### Matching a target formation energy within crystals that contain boron

Using PBE+D3(BJ) in VASP, I calculate the formation energy of one candidate at a time, looking among 11 crystals that contain boron for a value of -0.560 eV/atom within 0.050 eV/atom.

Earlier calculations supply the following volumes per atom for the candidates.

\begin{tabular}{lrr}
\hline
candidate & structure & volume per atom (Å³) \\
\hline
GaB3SbN3 & Cm & 12.34 \\
ScB2Sb3 & P-6m2 & 22.56 \\
InB7N8 & Amm2 & 10.04 \\
InB5P2N4 & P3m1 & 11.40 \\
Al3B4AsN8 & Pmm2 & 10.72 \\
InBSbN & Cm & 18.17 \\
AlGaBP3 & P6\_3mc & 15.72 \\
ScB5N6 & P3m1 & 10.51 \\
B2PN & Pmm2 & 11.97 \\
Ga2B3PN4 & R3m & 9.13 \\
InBP2 & P-3m1 & 17.54 \\
\hline
\end{tabular}

Guide for the choice: in earlier results for crystals that contain boron, crystals with a larger volume per atom have mostly had a higher formation energy.

First, B2PN: -0.247 eV/atom.

Too high. I pick Ga2B3PN4, with a smaller volume per atom of 9.13 Å³, and get -0.558 eV/atom.

This crystal fits the requirement. Search complete.